Biaxial strain in the (100) plane needed for a given band gap in Na3BN2 (P2_1/c)

At what biaxial strain in the (100) plane is the band gap of Na3BN2 (P2_1/c) equal to 1.79 eV, within 0.01 eV? revTPSS calculations in VASP give the answer. Atomic positions and cells were first relaxed with r2SCAN. The search is limited to -1.6, -0.8, 0, +0.8 and +1.6 %, as runs at other settings are not possible.

The first run, at 0 %, gives 1.83 eV. The value is above the target. With one run the direction is unknown, so a second run follows at -0.8 %. It gives 1.86 eV.

A straight line through the two latest runs points to about +1.07 %. The run at +0.8 %, closest to it, gives 1.79 eV. Close enough to the target. Search finished after three runs.